Finding the biaxial strain in the (001) plane that gives Fe5Co3 (C2/m) a chosen in-plane stress

The question is which biaxial strain in the (001) plane brings the in-plane stress of Fe5Co3 (C2/m) to 3.8 GPa, within 0.8 GPa. Calculations with MEAM in LAMMPS answer it. Runs are possible only at -2.4, -1.2, +1.2 and +2.4 %.

At -1.2 %, the first result is -4.2 GPa.

The value so far is too low. It is known that more stretching needs more tensile stress. This points to +1.2 %. The run there gave 3.8 GPa.

This meets the target of 3.8 GPa within the tolerance. The search stops after two runs.